Using MACE-MPA-0 in MACE, we calculate the density of candidates from a set of 10 crystals that contain strontium, one at a time, until one lies within 0.090 g/cm³ of 5.882 g/cm³.

Each candidate comes with a known mean atomic mass, listed below.

\begin{tabular}{lr}
\hline
candidate & mean atomic mass (u) \\
\hline
SrSnO3 (Pnma) & 50.87 \\
Sr5Sb3O12 (P-1) & 49.77 \\
BaSrCeSnO6 (Pmmm) & 57.98 \\
SrTl2 (P6\_3/mmc) & 165.46 \\
Sr3ReH7 (P6\_3/mmc) & 41.47 \\
SrNb2O6 (P4/mmm) & 41.05 \\
Sr4MgTi3O10 (I-4m2) & 37.69 \\
Sr2HfSnO6 (P4/m) & 56.84 \\
SrCaSn2O6 (P4/mmm) & 46.11 \\
BaSrRu2O6 (Amm2) & 52.31 \\
\hline
\end{tabular}

Earlier results for crystals that contain strontium show that those with a higher mean atomic mass mostly have a higher density. We use this to guide the choice.

1. The search begins with Sr2HfSnO6. Its density is 6.832 g/cm³.
2. Since the result is too high, the next candidate should have a lower mean atomic mass. We take Sr4MgTi3O10 (37.69 u) and get 4.566 g/cm³.
3. Fitting a straight line to the last two results gives a mean atomic mass of about 48.81 u. The best match left is Sr5Sb3O12 (49.77 u), which comes out at 5.591 g/cm³.
4. The last two results give a linear estimate of about 53.20 u for the mean atomic mass. Of the crystals still left, BaSrRu2O6 is closest at 52.31 u. Its result is 6.585 g/cm³.
5. The value is above the target, so we go to a lower mean atomic mass. SrSnO3, with 50.87 u, gives 6.158 g/cm³.

The search stops here with no hit. Judging from the results and the selection rule, the mean atomic mass of the wanted crystal should lie between 49.77 u and 50.87 u, and no candidate left on the list has a mean atomic mass in that window. For reference, the nearest value came from SrSnO3: 6.158 g/cm³.